This section determines which biaxial strain in the (0001) plane brings the band gap of ZnS (P6_3mc) to 1.870 eV within 0.002 eV, using WC in ABINIT 10.8.3. All calculations start from structures relaxed beforehand with PBE. Calculations are available only at -1.6, -0.8, 0, +0.8 and +1.6 %.

The search starts at 0 %, where the result is 1.854 eV. Since the result is too low and its dependence on the setting is not yet known, a second run follows at +0.8 %. It yields 1.809 eV. Reversing the direction of the last step, the next run at -1.6 % gives 1.876 eV. With the target bracketed by -1.6 % and 0 %, the next calculation uses -0.8 %, yielding 1.870 eV. This result, 1.870 eV at -0.8 %, meets the target of 1.870 eV, so the search ends after four runs.

Every run mentioned above appears in the following table, ordered as the runs were carried out.

```
strain (%)	band gap (eV)
0	1.854
0.8	1.809
-1.6	1.876
-0.8	1.870
```